## Finding the shear strain between [001] and [010] that gives BaCaZr2O6 (Imm2) its target band gap

This memo tracks a search: for BaCaZr2O6 (Imm2), what shear strain between [001] and [010] brings the band gap to 3.649 eV within 0.004 eV? Each run uses PBEsol in GPAW 26.7.0. The settings available for runs are 0, +1.5, +3 and +4.5 %, and only those.

Our first run is at 0 %. It comes out at 3.688 eV. Too high at the very first setting, which was already at the edge of the range. So the search can only continue on one side, and +1.5 % is the next stop. It returns 3.676 eV.

From the last two runs, a linear estimate lands at about +4.9 %. The closest setting we can use is +4.5 %. Result: 3.605 eV. A straight line through the last two runs reaches the target at about +2.6 %. The nearest available setting is +3 %, which gives 3.648 eV. That result is within the tolerance, which wraps up the search after four runs.